# Finding the biaxial strain in the (100) plane that gives WMoSeS3 (Cm) the wanted effective hole mass

I want to know at which biaxial strain in the (100) plane the effective hole mass of WMoSeS3 (Cm) comes to 0.631 mₑ, within 0.020 mₑ. To find out, I run r2SCAN+rVV10 calculations in VASP. The crystal structures used here had already been relaxed with PBE+D3(BJ). The settings at which I am able to carry out runs are -3, -1.5, 0, +1.5 and +3 %.

I start with a run at 0 % and obtain 0.688 mₑ.

Since the result lies above the target and one run says nothing about the direction, I add a run at +1.5 %, which gives 0.626 mₑ.

That is close enough to the target of 0.631 mₑ, and I stop after two runs.